There are 10 films with (11-20) faces that contain sulfur to choose from, and the goal is an ionisation energy of 5.774 eV within 0.060 eV. Candidates are calculated in turn with PBEsol in the unnamed plane-wave code. For each candidate, the mean nearest-neighbour distance from earlier calculations is as follows.

| candidate | crystal structure | film | mean nearest-neighbour distance (Å) |
|---|---|---|---|
| ZnHgSeS(11-20) | R3m | 8.1 Å | 2.3618 |
| CaCu2S2(11-20) | P-3m1 | 11.5 Å | 2.3681 |
| AlAgS2(11-20) | P3m1 | 15.7 Å | 2.3391 |
| Pb3TeSeS(11-20) | P3m1 | 6.5 Å | 2.7666 |
| Zn5Te2Se2S(11-20) | R3m | 4.1 Å | 2.3883 |
| Zn5Se2S3(11-20) | R3m | 7.7 Å | 2.2933 |
| GaInS3(11-20) | R3c | 9.5 Å | 2.3223 |
| Zn2Cd2SeS3(11-20) | R3m | 6.0 Å | 2.3624 |
| Zn2Cd2HgS5(11-20) | R3m | 8.0 Å | 2.3715 |
| CdHg4S5(11-20) | R3m | 6.2 Å | 2.4787 |

In earlier results for films with (11-20) faces that contain sulfur, the mean nearest-neighbour distance and the ionisation energy mostly move in opposite directions. A larger mean nearest-neighbour distance therefore points to a lower ionisation energy, and that guides the choice.

The search begins with Zn5Te2Se2S(11-20), which gives 5.639 eV.

The last result lies below the target. Going to a smaller mean nearest-neighbour distance, the choice is Zn2Cd2SeS3(11-20) with 2.3624 Å, giving 5.833 eV.

This is close enough to 5.774 eV, and the search ends here after two runs.